### Selecting one of the crystals that contain hydrogen by its shear modulus

The aim was to find, among 10 crystals that contain hydrogen, a crystal whose shear modulus is 32 GPa to within 1 GPa. Each candidate was calculated separately using MACE-MPA-0+D3(BJ) in MACE. For each candidate, the volume per atom from earlier calculations is as follows.

```
candidate,volume per atom (Å³)
NaTeHO4 (P2_1/c),13.786
Li2PdH4 (I4/mmm),8.960
AsP2H5O10 (P-1),9.921
AlHO2 (Pnma),7.424
SrCaOsH6 (F-43m),11.180
AgH (wurtzite),10.948
Zn3H4O5 (P-3m1),8.578
Na2ScH4ClO4 (P4/nmm),13.317
MgZnH4O4 (P2/m),8.097
LiHO (R3m),7.819
```

For crystals that contain hydrogen, previous results indicate that the volume per atom and the shear modulus tend to move in opposite directions: where the volume per atom is larger, the shear modulus is mostly lower. This informs the order of candidates.

For the first candidate, MgZnH4O4, the shear modulus comes out as 28 GPa. The value is too low. Moving to a smaller volume per atom, the next candidate was LiHO, with 7.819 Å³, and it gave 32 GPa. The result agrees with 32 GPa, which identifies this crystal as the one sought.